### Density of Pt2SiGe (Pmc2_1) as a function of share of Pt replaced by Pd

Problem: at which share of Pt replaced by Pd does the density of Pt2SiGe (Pmc2_1) reach 9.2 g/cm³, within 0.2 g/cm³? Calculations with PBE in the unnamed code answer this. Admissible settings: 0, 25, 50, 75 and 100 %. No intermediate values can be computed.

At 100 %, the first run yields 8.2 g/cm³.

The first run, made at the end of the available range, gave too low a value. This leaves the settings on one side only. Of these, 75 % is next, and it yields 9.3 g/cm³.

This meets the target 9.2 g/cm³ within the tolerance. The search ends, having taken two runs.